Target: a band gap of 3.465 eV for PbClF (P4/nmm), within 0.002 eV, to be reached by adjusting the biaxial strain in the (001) plane. Runs use PBE in VASP 6.6.1. The settings open to us are limited to -3, -1.5, 0, +1.5 and +3 %.

Starting at -3 %: 3.373 eV. First run at an end of the range: too low. Remaining settings all lie on one side, and 0 % is next, with 3.464 eV. Target reached within the tolerance after two runs, so no further runs are needed.